The aim is to find, among 15 crystals that contain rhodium, one whose mean nearest-neighbour distance is 2.7645 Å within 0.0100 Å. Candidates are done one at a time, with PET-MAD-S 1.6 in UPET. The mean atomic mass of each candidate is listed below. These values are already known.

| candidate | structure | mean atomic mass (u) |
|---|---|---|
| AlRh | CsCl type | 64.9 |
| Al2Cu3Rh3 | R-3m | 69.2 |
| LaRh2Ge2 | I4/mmm | 98.0 |
| PtRh3 | I4/mmm | 126.0 |
| RhSb3 | Im-3 | 117.0 |
| YRh2 | cubic Laves | 98.2 |
| Al2RhIr | P4/mmm | 87.3 |
| Cu2PtRh | P4mm | 106.3 |
| CuRh | Cmmm | 83.2 |
| Nb3Rh | Pm-3n | 95.4 |
| Rh2IrSn | I4/mmm | 129.2 |
| RhRu5 | P-6m2 | 101.4 |
| RhRu3 | Cu3Au type | 101.5 |
| Ta6PtRh | P4/mmm | 173.0 |
| ScRh3B | Pm-3m | 72.9 |

In crystals that contain rhodium, mean atomic mass and mean nearest-neighbour distance mostly rise together, according to earlier results. So a higher mean atomic mass points to a larger mean nearest-neighbour distance. This guides the choice.

The search starts with Al2Cu3Rh3, whose mean nearest-neighbour distance is 2.5188 Å. The value is too low. So the next pick is RhSb3, whose mean atomic mass is higher, at 117.0 u. It gives 2.6289 Å. The result lies below the target. Next is Rh2IrSn, with a higher mean atomic mass of 129.2 u. It gives 2.7633 Å. Its value meets the target of 2.7645 Å. This is the crystal that was looked for.